The pressure is sought at which AlGaIn2S6 (P-6m2) has a minimum direct gap of 0.381 eV within 0.010 eV. Each run is a PBEsol calculation in VASP. Runs can be performed at 0, 1, 2 and 4 GPa and at no other setting.

At 1 GPa, the first result is 0.454 eV. The value is too high. With only one run, the direction is unknown, so 2 GPa is tried next and gives 0.520 eV. A linear estimate from the last two runs puts the target near -0.1 GPa. The closest setting available is 0 GPa, which gives 0.381 eV. This meets the target within the tolerance, and no further runs are needed.